We are looking for a crystal with a Young's modulus of 96.92 GPa, give or take 10.00 GPa, among 11 crystals that contain phosphorus. Each candidate is calculated in turn with rev-vdW-DF2, using CP2K. The volume per atom of each candidate is known from earlier calculations:

| candidate | volume per atom (Å³) |
|---|---|
| BP (wurtzite) | 11.8 |
| NbP (P6_3/mmc) | 19.4 |
| BaPd2P2 (I4/mmm) | 19.3 |
| RuAsP (Pmn2_1) | 16.0 |
| KSnP (P6_3mc) | 30.2 |
| K2CuPCl6 (Fm-3m) | 23.6 |
| BP (zinc blende) | 11.7 |
| NbP (I4_1md) | 16.0 |
| In2BP3 (I-4m2) | 20.8 |
| Al5As3P2 (R3m) | 22.4 |
| AlP (wurtzite) | 20.8 |

The choice is steered by earlier results for crystals that contain phosphorus, in which volume per atom and Young's modulus mostly move in opposite directions, a larger volume per atom going with a lower Young's modulus.

1. First up is K2CuPCl6, which gives 42.49 GPa.
2. Too low. Moving to a smaller volume per atom, we try In2BP3 (20.8 Å³), which gives 96.08 GPa.

This is the crystal we were looking for, so the search stops here.